Among 8 crystals of space group P3m1, one is sought with an effective electron mass of 0.31 mₑ, within 0.01 mₑ. Since each effective electron mass must be calculated with PBE in GPAW 26.7.0, the candidates are taken one by one. Values of the band gap from earlier calculations are available for all candidates and are listed below.

```
candidate   band gap (eV)
Zn5Hg3S8             0.53
ScAl2BN4             2.36
NaAuCl2              0.30
MgZnHgTe3            0.42
Cs3SbAsI9            1.56
Al2GaN3              2.75
Na2CuBr2Cl           1.37
Zn2CdS3              1.40
```

In earlier results for crystals of space group P3m1, the band gap and the effective electron mass mostly rise together: a larger band gap goes with a larger effective electron mass. This is used to select the next candidate.

The first candidate is Zn5Hg3S8, and its effective electron mass comes out as 0.09 mₑ.

Too low. We move to a larger band gap and take Zn2CdS3, whose band gap is 1.40 eV. The result is 0.15 mₑ.

Since the value lies below the target, ScAl2BN4 follows, with its larger band gap of 2.36 eV. It yields 0.81 mₑ.

A straight line through the last two results puts the target at a band gap of about 1.63 eV. Of the remaining candidates, Cs3SbAsI9 comes nearest (1.56 eV), and it gives 0.31 mₑ.

The result falls within the tolerance, and the search among the crystals stops here after four runs.